## Tuning the mean nearest-neighbour distance of Rb2PdCl6 (Fm-3m) by thickness of a film with (111) faces

Target: a mean nearest-neighbour distance of 2.561 Å (within 0.001 Å) for Rb2PdCl6 (Fm-3m). The thickness of a film with (111) faces is varied and each setting is calculated with PBEsol in GPAW. The entries for this crystal cover 5.7, 11.4, 17.1 and 22.7 Å and no other settings.

First run: 17.1 Å, giving 2.566 Å. This is too high, and one run does not show which way to go, so a second run is made at 11.4 Å. It gives 2.561 Å. This is within the tolerance of the target, and the search ends after two runs.